**Selecting from films with (0001) faces by surface energy**

Calculations with PBEsol in VASP, done for one candidate at a time, are used to find which of 14 films with (0001) faces has a surface energy of 2.95 J/m², within 0.08 J/m².

Earlier calculations give the following values of mean nearest-neighbour distance for the candidates.

| candidate | crystal structure | film | mean nearest-neighbour distance (Å) |
|---|---|---|---|
| Fe3Ni2(0001) | R-3m | 4.0 Å | 2.3079 |
| GaFe3(0001) | P6_3/mmc | 8.2 Å | 2.4693 |
| Si3N4(0001) | P6_3/m | 7.3 Å | 1.6813 |
| YOF(0001) | R-3m | 6.3 Å | 2.2728 |
| Mo2As2O(0001) | R-3m | 18.9 Å | 2.1015 |
| Gd2O3(0001) | P-3m1 | 11.7 Å | 2.2999 |
| Ti3Ag(0001) | P6_3/mmc | 9.6 Å | 2.7984 |
| Rh3Si2(0001) | P-3m1 | 10.1 Å | 2.3883 |
| K3Sb(0001) | P6_3/mmc | 10.7 Å | 3.5261 |
| CaMg2Sb2(0001) | P-3m1 | 22.4 Å | 2.8949 |
| Mg(0001) | hcp | 7.7 Å | 3.1803 |
| Rh(0001) | hcp | 10.8 Å | 2.6381 |
| Mg3Ag(0001) | P6_3/mmc | 9.7 Å | 2.9288 |
| MgSnO3(0001) | R-3 | 18.8 Å | 2.0195 |

Earlier results for films with (0001) faces show that those with a larger mean nearest-neighbour distance mostly have a lower surface energy. This guides the choice of candidates.

A first calculation, for Mg(0001), yields a surface energy of 0.62 J/m².

This is too low, so a crystal with a smaller mean nearest-neighbour distance comes next: Si3N4(0001), whose mean nearest-neighbour distance is 1.6813 Å. It gives 2.92 J/m².

This is the crystal that was looked for, and the search ends here.